A search among crystals that contain sodium for a given minimum direct gap

To find a crystal among 8 crystals that contain sodium whose minimum direct gap equals 2.070 eV within 0.100 eV, we calculated the minimum direct gap candidate by candidate using mBJ in VASP. The structures entering the calculations were taken from an earlier relaxation with PBEsol. Each candidate's mean atomic mass was known beforehand and is given in the table below.

| candidate | structure | mean atomic mass (u) |
|---|---|---|
| Na2CdSe2 | Ibam | 63.27 |
| Na2O | antifluorite | 20.66 |
| NaBiTeSe | P3m1 | 109.64 |
| Na2ZnSe2 | Ibam | 53.86 |
| NaCoO2 | R-3m | 28.48 |
| Na4SnO4 | P-1 | 30.52 |
| Na4Mg2SeS3 | Fmm2 | 31.57 |
| Cs2NaBiF6 | P4/mmm | 61.18 |

Earlier results for crystals that contain sodium show that those with a higher mean atomic mass mostly have a smaller minimum direct gap, and this trend guided the choice among the candidates.

The search started with NaCoO2, whose minimum direct gap comes out as 4.125 eV. The value exceeds the target, and we therefore selected Na2CdSe2, whose mean atomic mass of 63.27 u is higher. Its calculation gives 2.897 eV. This is above the target, so we turned to a crystal with a higher mean atomic mass, namely NaBiTeSe (109.64 u), which gives 1.131 eV. The search does not yield a crystal with the desired properties. On the basis of the results already in hand and the rule that directed the choice of candidates, such a crystal would have a mean atomic mass from 63.27 u to 109.64 u, but none of the untried candidates lies in this range. The nearest approach to it came from Na2CdSe2, with 2.897 eV.